Exercise: screening crystals that contain potassium by effective electron mass

The task is to find, among 13 crystals that contain potassium, one whose effective electron mass is 0.57 mₑ to within 0.03 mₑ. Each candidate is calculated in turn with PBE in VASP. Earlier calculations give the band gap of each candidate, listed in the table below.

| candidate | structure | band gap (eV) |
|---|---|---|
| K4ZnP2 | R-3m | 0.95 |
| Cs2KInF6 | Fm-3m | 5.47 |
| KNaLa2Sn4O12 | Pmm2 | 1.23 |
| K4PdPtF12 | R-3m | 1.62 |
| KBr | rock salt | 4.31 |
| RbKAu6S4 | Cm | 1.31 |
| K8SeS3 | Pm-3m | 2.24 |
| KNa3Se2 | C2/m | 1.49 |
| RbKMg4As2S2 | C222 | 0.96 |
| KNaTaNbO6 | R3 | 2.27 |
| Cs3KSe6 | Cm | 0.69 |
| KLaO2 | R-3m | 3.87 |
| KScSn2O6 | P4/mmm | 1.22 |

Among crystals that contain potassium, a larger band gap mostly goes with a larger effective electron mass, according to earlier results. This helps us choose the next candidate. Our first choice is KLaO2, which gives 0.88 mₑ. Too high. We therefore choose KNaTaNbO6, whose band gap is smaller (2.27 eV), and find 0.60 mₑ. That matches the target of 0.57 mₑ, and the search is complete.